This section determines the strain along [0001] under uniaxial stress at which Si3N4 (P6_3/m) attains a transverse strain of 0.27 %, with a tolerance of 0.03 %. All runs use PET-OMat-S in UPET. The available runs are limited to -1.5, -0.75, +0.75 and +1.5 %.

At +1.5 %, the calculation yields -0.28 %. The value so far is too low. It is known that a crystal that is stretched in one direction usually shrinks across it. The next setting is therefore +0.75 %, on the side this points to. It gives -0.14 %. A linear estimate from the last two runs puts the target near -1.45 %. We run at -1.5 %, the closest available setting, and obtain 0.27 %. The result falls within the tolerance around the target. The search is complete after three runs.

The runs discussed so far are summarised in the table below, in the sequence in which they were performed.

| strain (%) | transverse strain (%) |
|---|---|
| 1.5 | -0.28 |
| 0.75 | -0.14 |
| -1.5 | 0.27 |